InN (zinc blende): the thickness of a film with (110) faces that gives an electron affinity of 4.793 eV within 0.010 eV is sought. Each run uses PBE in VASP. The grid of settings is fixed at 5.3, 7.1, 8.9 and 10.7 Å, so every run has to use one of these.

The first calculation, at 8.9 Å, returns 4.756 eV. Result too low, direction unknown. At 7.1 Å: 4.649 eV. Wrong direction. Switching to 10.7 Å gives 4.793 eV. That meets the target of 4.793 eV within tolerance. Search closed after three runs.